**Matching a wanted mean nearest-neighbour distance within crystals that contain potassium**

The task is to pick out, from 10 crystals that contain potassium, one with a mean nearest-neighbour distance of 1.94 Å within 0.06 Å. The candidates are calculated singly with SevenNet-l3i5+D3(BJ) in SevenNet 0.13.0. Here is the mean atomic mass of each candidate, which we already know:

| candidate | structure | mean atomic mass (u) |
|---|---|---|
| KNaI2O8 | R-3m | 37 |
| K4NaCl5 | C2/m | 36 |
| K2Se | antifluorite | 52 |
| K2Te | antifluorite | 69 |
| KLiTaNbO6 | R3 | 42 |
| KCdCO3F | P-6m2 | 33 |
| KYI2F2 | R3m | 70 |
| KBe2BO3F2 | R32 | 17 |
| K3NaTa2Nb2O12 | P-4m2 | 44 |
| Rb2KAsCl3F3 | Fmm2 | 45 |

For crystals that contain potassium, past results suggest that a larger mean nearest-neighbour distance usually comes with a higher mean atomic mass. We pick candidates with that in mind. We began with KLiTaNbO6, whose mean nearest-neighbour distance comes out at 2.01 Å. Too high. Going to a lower mean atomic mass, we tried KNaI2O8 (37 u) and got 1.93 Å. That matches the target of 1.94 Å, so this crystal is our answer and the search is done.